# Finding a crystal with a given work function among films that contain sulfur

Calculations with LDA in Quantum ESPRESSO 7.5 were used to find, among 9 films that contain sulfur, one whose work function is 4.619 eV, within 0.040 eV. One candidate was calculated at a time.

Listed below is the mean nearest-neighbour distance of each candidate, taken from earlier calculations.

| candidate | crystal structure | film | mean nearest-neighbour distance (Å) |
|---|---|---|---|
| WMoC2S2(010) | Cm | 5.6 Å | 1.894 |
| Pb5SeS4(100) | I4/mmm | 6.3 Å | 2.769 |
| V5S2O8(100) | – | 11 Å, S at the surface | 1.882 |
| PdS2(010) | Pbca | 8.4 Å | 2.137 |
| Mn3SeS2(010) | Immm | 4.9 Å | 2.381 |
| MnS(110) | rock salt | 6.8 Å | 2.300 |
| Sc2SeS2(100) | I-4m2 | 9.4 Å | 2.467 |
| ZrS(001) | P4/nmm | 5.4 Å | 2.568 |
| Pb2SeS(010) | C2/m | 10.5 Å | 2.844 |

Among films that contain sulfur, earlier results indicate that the work function is mostly smaller where the mean nearest-neighbour distance is larger. This served as a guide in the search.

1. For Sc2SeS2(100), the first candidate, the work function came out as 5.456 eV.
2. To bring the result down, Pb2SeS(010) was taken next, as its mean nearest-neighbour distance of 2.844 Å is larger. It gave 4.597 eV.

This lies within the tolerance, and the search was stopped after two runs, with this crystal as the result.